For TiN (rock salt), we look for the biaxial strain in the (001) plane at which the mean nearest-neighbour distance comes to 2.0227 Å, allowing a deviation of 0.0050 Å. Each run uses LDA in GPAW. Calculations are available only at the following settings: -4.5, -3, -1.5 and 0 %.

We begin at 0 % and obtain 2.0886 Å. The value so far is too high. Because stretching a crystal usually moves its atoms apart, the next setting should lie on the side this indicates, so we try -1.5 %. It gives 2.0572 Å. Next, a straight line through the two latest points suggests about -3.1 %. The nearest available choice, -3 %, yields 2.0259 Å. That value lies close enough to the target of 2.0227 Å, and the search stops after three runs.